Picking one of the crystals that contain carbon by its elastic constant C11

Out of 12 crystals that contain carbon, I wanted one whose elastic constant C11 came to 473.5 GPa within 10.0 GPa. I ran SevenNet-l3i5 calculations in SevenNet, one candidate after another. The formation energy of each candidate was already known from earlier calculations:

```json
[
  {"candidate": "TiMo2C3", "structure": "P-6m2", "formation energy (eV/atom)": -0.24},
  {"candidate": "Au2C3I", "structure": "R-3m", "formation energy (eV/atom)": 1.70},
  {"candidate": "TaVWC3", "structure": "P3m1", "formation energy (eV/atom)": -0.30},
  {"candidate": "Ti4VCN4", "structure": "R3m", "formation energy (eV/atom)": -1.44},
  {"candidate": "HfVCN", "structure": "P4/mmm", "formation energy (eV/atom)": -0.86},
  {"candidate": "Si6SnC", "structure": "P-42m", "formation energy (eV/atom)": 0.20},
  {"candidate": "HfMoCN", "structure": "R3m", "formation energy (eV/atom)": -0.76},
  {"candidate": "Ti3Al2Mo3C4", "structure": "P-3m1", "formation energy (eV/atom)": -0.50},
  {"candidate": "Ta8C5", "structure": "R-3m", "formation energy (eV/atom)": -0.60},
  {"candidate": "Si2Sn3C", "structure": "I-4m2", "formation energy (eV/atom)": 0.52},
  {"candidate": "HfTaC2", "structure": "P4/mmm", "formation energy (eV/atom)": -0.84},
  {"candidate": "Si5SnC6", "structure": "P3m1", "formation energy (eV/atom)": -0.01}
]
```

Among crystals that contain carbon, earlier results showed formation energy and elastic constant C11 mostly moving in opposite directions: a higher formation energy usually meant a lower elastic constant C11. This guided the choice.

I started with HfTaC2, which gave 504.9 GPa. The result was above the target, so the next candidate needed a higher formation energy. I chose Ta8C5 (-0.60 eV/atom), which gave 352.6 GPa. A linear estimate from the previous two results put the target at a formation energy near -0.79 eV/atom. Next was HfMoCN, whose formation energy of -0.76 eV/atom was the closest left, and it came out at 444.7 GPa. After three runs, I stopped the search with nothing found. The target was 473.5 GPa. The results and the search rule put the wanted formation energy between -0.84 eV/atom and -0.76 eV/atom, and no candidate left untried had a formation energy there. The nearest we got was HfMoCN, with 444.7 GPa.